## Search among crystals of space group R-3m for a specified maximum zone-centre phonon frequency without LO shift

This section searches 9 crystals of space group R-3m for one with a maximum zone-centre phonon frequency without LO shift of 210.37 cm⁻¹ within 7.00 cm⁻¹. Each candidate's maximum zone-centre phonon frequency without LO shift is calculated in turn with PBE+D3(BJ), using the unnamed code. The candidates and their mean nearest-neighbour distance, as obtained in earlier calculations, are tabulated below.

```
candidate  mean nearest-neighbour distance (Å)
ZnCl2                                    2.469
Sb2Se3                                   2.836
AlCuSe2                                  2.325
Sb2Te2Se                                 2.986
Bi3SbTe6                                 3.071
Bi3SbSe6                                 2.867
Bi3SbS6                                  2.734
MgCl2                                    2.504
Mo4Te3                                   2.662
```

Previous results show a tendency, within crystals of space group R-3m, for a larger mean nearest-neighbour distance to go with a lower maximum zone-centre phonon frequency without LO shift. This informs the order in which candidates are examined. First to be calculated is Mo4Te3, with a maximum zone-centre phonon frequency without LO shift of 304.76 cm⁻¹. With the value above the target, a candidate with a larger mean nearest-neighbour distance is needed, and Sb2Te2Se (2.986 Å) gives 178.77 cm⁻¹. Linear estimate from the last two results: mean nearest-neighbour distance about 2.905 Å. Closest remaining candidate: Bi3SbSe6, at 2.867 Å. Result: 186.71 cm⁻¹. This is too low, so a crystal with a smaller mean nearest-neighbour distance comes next: Sb2Se3, whose mean nearest-neighbour distance is 2.836 Å. It gives 206.07 cm⁻¹. With this the search is complete after four runs: this is the crystal required.